The problem is to find the biaxial strain in the (100) plane at which the density of Hf2Ge (I4/mcm) reaches 13.0 g/cm³, within 0.1 g/cm³. Calculations with PBEsol in VASP 6.6.1 are used to answer it. Only the settings -1.5, 0, +1.5 and +3 % may be used for runs. Intermediate values are not accessible.

The first run, at 0 %, gives 12.7 g/cm³.

Because stretching a crystal usually lowers its density, a result that is too low tells us on which side of the current setting to look. The next run uses −1.5 % and yields 13.0 g/cm³.

This lies within the tolerance of the target, and the search ends here after two runs.